Which of these 13 crystals of three elements has a minimum optical phonon frequency of 139.18 cm⁻¹, within 5.00 cm⁻¹? We find out by calculating minimum optical phonon frequency for one candidate after another with PBE in GPAW 26.7.0.

Let's start from what we have: the volume per atom of every candidate, known from earlier calculations.

```
candidate          volume per atom (Å³)
MgHg2Te3 (I-4m2)                  35.93
HfTaC2 (P4/mmm)                   11.85
GaInAs2 (P-4m2)                   26.63
Pb2TeS (R-3m)                     30.84
WSiC2 (P-4m2)                     11.95
Rb2PtC2 (P-3m1)                   27.10
MgCd2Ag (Heusler)                 20.03
Mg2GeO4 (P-3m1)                   11.45
TaNbW2 (Pmmm)                     16.96
VZn2Al (P4/mmm)                   14.13
Hf5SiN8 (F-43m)                   12.62
RbLaCl4 (R-3m)                    32.38
AlBSb2 (P-4m2)                    23.87
```

Looking at earlier results for crystals of three elements, we see that a larger volume per atom usually comes with a lower minimum optical phonon frequency. That tells us where to look.

We start with MgHg2Te3, and its minimum optical phonon frequency comes out at 21.57 cm⁻¹. Since the result is below the target, we pick TaNbW2 with its smaller volume per atom of 16.96 Å³. That gives 138.60 cm⁻¹. That matches the target of 139.18 cm⁻¹ within the tolerance, so this crystal is the one we wanted.